Using rVV10 in the unnamed plane-wave code, we look for the biaxial strain in the (0001) plane at which the mean nearest-neighbour distance of Ta2NbWTe3Se2S3 (P3m1) comes to 2.601 Å, with a tolerance of 0.001 Å. The calculations are possible at -3, -2, -1 and 0 % and at no other setting.

The search starts at 0 %, where the result is 2.619 Å. The current value is too high, and stretching a crystal usually moves its atoms apart. The next setting is therefore -1 %. It returns 2.612 Å.

We fit a straight line to the last two runs and find the target at roughly -2.6 %. Running at -3 %, the nearest available setting, gives 2.601 Å. Since the value is within the tolerance, the search ends.